Target: a film height of 10.95 Å for GeBi2Te4 (single layer), within 0.03 Å. The biaxial strain in its plane is varied. Runs use PET-OMat-S in UPET. Runs are available only at 0, +1, +2 and +3 %.

The first run is at 0 %. It gives 11.26 Å. The first run used the setting at the end of the range, and its value was too high. Only settings on one side remain. The next run uses +2 % and gives 11.00 Å. The last step went the right way, but not far enough. The next run is at +3 %, further on. It gives 10.87 Å. The search ends without a match. +2 % and +3 % are neighbours, and 10.95 Å falls between their results. Neither is close enough. Closest: +2 % at 11.00 Å. Linear interpolation puts the target near +2.4 %.